For 16 crystals that contain tin, PBE calculations in the unnamed plane-wave code determine the longitudinal speed of sound one crystal at a time until one matches 3.774 km/s within 0.200 km/s. Below, we list the mean atomic mass that is already known for each candidate.

| candidate | mean atomic mass (u) |
|---|---|
| Mg2SiSnO6 (R3) | 29 |
| Sn3Pb3Te5S (Pmmm) | 137 |
| SnSb (rock salt) | 120 |
| Ge3SnF8 (C2) | 41 |
| Si4GeSn (P3m1) | 51 |
| SrSn3Te4 (Pm-3m) | 119 |
| SnPb2S3 (P-3m1) | 105 |
| Sn2PbTe2Se (P3m1) | 130 |
| Cu2AgSn (P4/mmm) | 88 |
| Zn2GeSnO6 (R3) | 42 |
| Si4SnC5 (I-4m2) | 29 |
| Si2Ge4SnPb (Cm) | 84 |
| BaSnSO2 (P4/mmm) | 64 |
| Sr2NbSnO6 (P4/mmm) | 48 |
| SnO2 (rutile) | 50 |
| SiGeSn2O8 (Immm) | 39 |

The search draws on a trend from earlier results: crystals that contain tin with a higher mean atomic mass mostly have a lower longitudinal speed of sound.

We start with SnO2, whose longitudinal speed of sound comes out as 6.546 km/s.

The result exceeds the target. We pick Cu2AgSn, with a higher mean atomic mass of 88 u, and obtain 3.759 km/s.

This is the crystal the search looks for, so the search stops.